For WMo (Imma), I searched for the strain along [010] under uniaxial stress that gives a volume per atom of 15.976 Å³ within 0.020 Å³, using PET-MAD-S 1.6 in UPET 0.3.1. There are no runs outside -2.4, -1.2, 0, +1.2 and +2.4 %, so intermediate settings cannot be checked.

I began at −1.2 % and got 15.808 Å³. Current result: too low. Stretching a crystal usually gives it more volume, so the correction points one way, and 0 % is the next run. It gives 15.884 Å³. A straight line through the last two runs hits the target at about +1.5 %. The nearest available setting is +1.2 %, which gives 15.964 Å³. That is within the tolerance of the target, so the search stops here after three runs.